The question is at which biaxial strain in the (001) plane the strain normal to the plane of LaMnCo (Imma) reaches −2.36 %, within 0.30 %. I answered it with PBE calculations in VASP 6.6.1. Calculations can only be done at -3, -1.5, +1.5 and +3 %.

The first run is at +3 % and gives −3.35 %.

So far the value is too low. The next setting follows from the fact that a crystal that is stretched in a plane usually gets thinner across it, which points to +1.5 %. Its result is −1.71 %.

No available setting hits −2.36 % within the tolerance. The target falls between +1.5 % and +3 %, and of these +1.5 % comes closest with −1.71 %. Linear interpolation between them puts the target at roughly +2.1 %.